This search looks for the strain along [0001] under uniaxial stress at which NiCu2Ag (R3m) reaches a density of 9.11 g/cm³, within 0.01 g/cm³. I ran the calculations with PBE in VASP. My runs are restricted to a fixed set of settings, namely -2, -1, 0, +1 and +2 %.

I started at −2 % and obtained 9.28 g/cm³.

So far the result is too high. It is known that stretching a crystal usually lowers its density. On that basis I continued with −1 %, which gave 9.24 g/cm³.

A straight line through the last two runs reaches the target at about +2.3 %. The nearest available setting is +2 %, which gave 9.11 g/cm³.

The result lies within the tolerance of the target, so no further runs are needed.